The task is to find, among 12 crystals of three elements, a crystal whose maximum zone-centre phonon frequency without LO shift is 529.3 cm⁻¹, within 20.0 cm⁻¹. Each candidate is calculated in turn with LDA as implemented in SIESTA. The volume per atom of each candidate is known from earlier calculations and is listed in the following table.

```
candidate              volume per atom (Å³)
TiSn2S6 (C2/m)                         20.4
ZnHg4S5 (I-4m2)                        23.6
Sc4InN5 (C2/m)                         11.2
CdCu3S4 (P3m1)                         18.1
CdAu3Sn (P3m1)                         19.9
ZrSnS4 (P2/m)                          21.2
ScBN2 (P4/mmm)                          8.9
LiInO (P4/mmm)                         12.8
TaVS5 (I4mm)                           30.3
InIrBi (half-Heusler)                  22.6
LiZnF3 (Pnma)                           9.7
HfTaSe4 (P2/m)                         21.8
```

Earlier results for crystals of three elements show a tendency for the maximum zone-centre phonon frequency without LO shift to be lower when the volume per atom is larger. This is used to guide the selection.

A first calculation for ScBN2 yields 742.9 cm⁻¹.

With the result above the target, we continue with CdCu3S4, whose volume per atom is larger at 18.1 Å³. It gives 355.4 cm⁻¹.

The last two results define a straight line that reaches the target at a volume per atom of about 14.0 Å³. The nearest candidate still available is LiInO, with 12.8 Å³, and its result is 388.8 cm⁻¹.

The result lies below the target. Moving to a smaller volume per atom, we calculate LiZnF3 (volume per atom 9.7 Å³) and find 530.6 cm⁻¹.

This crystal matches the target of 529.3 cm⁻¹ within the tolerance and is the one that was looked for.